## Choosing from crystals of two elements by density

To find which of 11 crystals of two elements comes within 0.500 g/cm³ of a density of 5.861 g/cm³, I ran PET-OMAD-S in UPET for one candidate at a time.

The mean atomic mass of each candidate is already known and is listed below.

| candidate | mean atomic mass (u) |
|---|---|
| ZnTe (P6_3mc) | 96 |
| TaW (Cmme) | 182 |
| SiGe7 (Amm2) | 67 |
| Ge2Pb (P-3m1) | 117 |
| CuAu4 (C2/m) | 170 |
| HfB (Cmcm) | 95 |
| Li2Cu (R3m) | 26 |
| LaIn2 (Imma) | 123 |
| Ti3Pb (P6_3/mmc) | 88 |
| ZrTi3 (Cu3Au type) | 59 |
| AgW6 (Fmmm) | 173 |

Earlier results for crystals of two elements point to a rule that holds for most of them: a higher mean atomic mass goes with a higher density. The candidates were picked on that basis.

I started with Ge2Pb. Its density comes out as 6.828 g/cm³. That is too high, so the next candidate has a lower mean atomic mass: ZnTe, at 96 u. It gives 5.719 g/cm³. This is the crystal I was looking for, so the search ends here.